We search 10 crystals of two elements for one with a mean nearest-neighbour distance of 1.860 Å within 0.050 Å, calculating the mean nearest-neighbour distance with PBE in VASP for one candidate at a time. Each candidate's mean atomic mass, known in advance, appears in the table below.

```
candidate           mean atomic mass (u)
YB6 (Pm-3m)                        21.97
RuMo4 (I4/mmm)                     96.97
NiS (rock salt)                    45.38
GeSn (zinc blende)                 95.67
K3Sb (P6_3/mmc)                    59.76
Hf3Nb4 (Fmm2)                     129.58
YTe (rock salt)                   108.25
MgC6 (P6/mmm)                      13.77
NaIn2 (P6/mmm)                     84.21
GdCl3 (P6_3/m)                     65.90
```

For crystals of two elements, earlier results link a higher mean atomic mass to a larger mean nearest-neighbour distance in most cases, which directs the search. Starting with RuMo4, we find a mean nearest-neighbour distance of 2.706 Å. This is too high, so we turn to a crystal with a lower mean atomic mass: NiS, with 45.38 u, gives 2.370 Å. To bring the value down, we select MgC6, whose mean atomic mass of 13.77 u is lower, and obtain 1.815 Å. With this result, the search finds the crystal that matches the target of 1.860 Å.